# The hunt through sheets that contain selenium for a given ionisation energy

Which of 9 sheets that contain selenium has an ionisation energy of 4.610 eV, within 0.070 eV? To find out, the ionisation energy is calculated with LAK in VASP, one candidate at a time. Before these calculations, the crystal structures were relaxed with rev-vdW-DF2. Earlier calculations supply one number per candidate, the band gap:

```
candidate,form,band gap (eV)
PdSeO3,single layer,1.5
WSe2,single layer,1.8
Sn2SeS,2 layers,1.1
Ge4TeSe3,2 layers,0.8
GeSe,2 layers,1.3
Ge2SeS,2 layers,1.4
ZrSe2,single layer,0.9
SnSe,single layer,1.3
CdPSe3,single layer,2.2
```

Within sheets that contain selenium, earlier results link a larger band gap to a higher ionisation energy in most cases. That link steers the choice.

For Sn2SeS, the first candidate, the result is 4.343 eV. Since the result is too low, the search turns to GeSe, whose band gap is larger at 1.3 eV. Its result is 4.619 eV. The value lies within the tolerance, which makes this crystal the answer to the search.